Out of 11 crystals of space group I-4, the aim was to find one with an effective electron mass of 0.16 mₑ, allowing 0.01 mₑ. Candidates were calculated one after another with r2SCAN+SOC in the unnamed plane-wave code.

The table below lists the band gap of each candidate, taken from earlier calculations.

```
candidate	band gap (eV)
InCu2BSe4	0.9
LiGaSnS4	2.7
GaAuSnS4	1.2
GaCu2BSe4	1.3
MgCuAgSiSe4	1.1
NaGaSnS4	2.9
AlCu2BSe4	1.8
Cd2SiGeP4	1.6
HfZnCu2Se4	1.3
GaAgSnS4	1.9
Cd2SiGeAs4	0.5
```

Earlier data on crystals of space group I-4 showed a larger band gap mostly paired with a larger effective electron mass. The next candidate was chosen with this in mind.

A first run was made for InCu2BSe4, giving 0.11 mₑ. The last value fell short of the target, so MgCuAgSiSe4, with its larger band gap of 1.1 eV, was calculated next, giving 0.16 mₑ. With the value inside the tolerance around the target of 0.16 mₑ, this crystal was the answer, found after two runs.